**Finding a crystal with the right density among crystals of three elements**

Among 8 crystals of three elements, which one has a density of 6.0 g/cm³, within 0.2 g/cm³? We calculate the density one candidate at a time with LDA in CP2K. The table below gives the mean atomic mass, which we already have for each candidate.

```json
[
  {"candidate": "Al3As2N (P3m1)", "mean atomic mass (u)": 40.80},
  {"candidate": "Ge12SnC3 (Pm)", "mean atomic mass (u)": 64.14},
  {"candidate": "PbTiO3 (P4mm)", "mean atomic mass (u)": 60.61},
  {"candidate": "MgAl2Ga (I-4m2)", "mean atomic mass (u)": 37.00},
  {"candidate": "GaIn2Se3 (C2/m)", "mean atomic mass (u)": 89.38},
  {"candidate": "GaInSe2 (P4/mmm)", "mean atomic mass (u)": 85.62},
  {"candidate": "GeC2O6 (C222)", "mean atomic mass (u)": 21.41},
  {"candidate": "CoNiMo2 (Pmmm)", "mean atomic mass (u)": 77.38}
]
```

So, going by earlier results for crystals of three elements, a higher mean atomic mass mostly means a higher density, and that is how the candidate is chosen.

First up is GaInSe2, which gives 6.5 g/cm³. The result is too high, so a crystal with a lower mean atomic mass comes next: CoNiMo2, with a mean atomic mass of 77.38 u. It gives 10.4 g/cm³. For CoNiMo2 the rule of thumb fails, and the result drifts away from the target. So the mean atomic mass isn't everything, and we carry on. We're above the target, so we pick MgAl2Ga, whose mean atomic mass of 37.00 u is lower. That gives 3.6 g/cm³. We're below the target, so we pick Ge12SnC3, whose mean atomic mass of 64.14 u is higher. That gives 5.9 g/cm³. So the search stops here, since this crystal is the one we were after, found after four runs.